The target was a mean nearest-neighbour distance of 2.54 Å, within 0.03 Å. The candidates were 11 crystals that contain selenium. I calculated one at a time, with r2SCAN in VASP. Here are the candidates with their known mean atomic masses:

```
candidate    structure  mean atomic mass (u)
MgCu7Se2S6        P3m1                    51
MgCd2Hg3Se6       P3m1                   110
Ba3Se2S           Immm                   100
Cd4Se3S           Pmm2                    90
In2CdSe3S           P1                    87
Cs2SeBrF6        Fm-3m                    54
GeSnSeS3            P1                    61
Ba2MgWSe6        Fm-3m                    96
Mg5Se2S3            Cm                    38
Cs4Te5Se            Cm                   125
GaAgHg2Se4       I-42m                   112
```

Earlier results for crystals that contain selenium show that those with a higher mean atomic mass mostly have a larger mean nearest-neighbour distance. I used that to pick the next candidate.

The first run was for MgCd2Hg3Se6. It gave a mean nearest-neighbour distance of 2.64 Å. The value was too high, so the next candidate needed a lower mean atomic mass. Ba3Se2S has 100 u. Its result was 3.26 Å. That didn't follow the rule. The result for Ba3Se2S moved away from the target, so more than mean atomic mass matters here. I kept going. To bring the value down, I pick Mg5Se2S3, with a lower mean atomic mass (38 u), and get 2.47 Å. The last two results, on a straight line, call for a mean atomic mass near 43 u. Among the remaining crystals, MgCu7Se2S6 is closest with 51 u. Its result was 2.26 Å. The result for MgCu7Se2S6 moved away from the target, against the rule of thumb. So mean atomic mass isn't all that counts. I carried on with the search. We're below the target, so we pick In2CdSe3S, whose mean atomic mass of 87 u is higher. That gives 2.55 Å. This one fits, so I stopped here.